Finding a crystal with a given maximum gap near the Fermi level among germanium-doped crystals that contain phosphorus

Take 11 germanium-doped crystals that contain phosphorus. We look for a maximum gap near the Fermi level of 0.908 eV, with a tolerance of 0.100 eV. We calculate one crystal after another with PBEsol in Quantum ESPRESSO 7.5. First, the known values. Earlier calculations give each candidate's distance to the site's neighbours, as listed here.

```
candidate  crystal structure                                                                defect  mean distance to neighbours (Å)
BaCd2P2                P-3m1                                            Ge-doped, cell of 30 atoms                           2.6912
SrZn2P2                P-3m1                                            Ge-doped, cell of 30 atoms                           2.4865
GaIn2P3                 P3m1  Ge-doped, +0.5% biaxial strain in the (0001) plane, cell of 24 atoms                           2.3997
Al2BAsP2               I-4m2                                            Ge-doped, cell of 30 atoms                           2.4910
AlPO4                    I-4                                            Ge-doped, cell of 30 atoms                           1.7398
BaZrP2O8               P-3m1                                            Ge-doped, cell of 36 atoms                           1.7472
GaBP2                   P3m1                                            Ge-doped, cell of 36 atoms                           2.2821
B3As2P                  Imm2                                            Ge-doped, cell of 30 atoms                           2.0711
AlGaAsP                 P3m1                                            Ge-doped, cell of 36 atoms                           2.4211
Al2AsP                   R3m  Ge-doped, +0.5% biaxial strain in the (0001) plane, cell of 28 atoms                           2.4475
Al2GaAs2P               P3m1                                            Ge-doped, cell of 24 atoms                           2.4506
```

Here is a rule of thumb for germanium-doped crystals that contain phosphorus. When the distance to the site's neighbours is larger, the maximum gap near the Fermi level is mostly smaller. Earlier results support this, and we use it to choose.

First up is Ge-doped GaIn2P3, which gives 0.470 eV. The value is below the target. Next comes a crystal with a smaller distance to the site's neighbours: Ge-doped GaBP2, at 2.2821 Å. Its result is 0.239 eV. That is a step back. Ge-doped GaBP2 moved away from the target, against the trend. So the distance to the site's neighbours alone does not decide it. We fell short. So we pick Ge-doped B3As2P, which has a smaller distance to the site's neighbours of 2.0711 Å. The result is 0.886 eV. This meets 0.908 eV within the tolerance. So the search has found its crystal.